At which biaxial strain in the (001) plane does the mean nearest-neighbour distance of Al3B5C (Amm2) reach 1.914 Å, within 0.002 Å? Calculations with PET-OMAD-S in UPET are used to find out. The accessible settings are limited to -3, -1.5, 0, +1.5 and +3 %.

Starting at 0 %, the calculation returns 1.904 Å. The value so far is too low. Since stretching a crystal usually moves its atoms apart, the next setting is +1.5 %. It gives 1.915 Å. With the target at 1.914 Å, the result falls within the tolerance. The search therefore stops.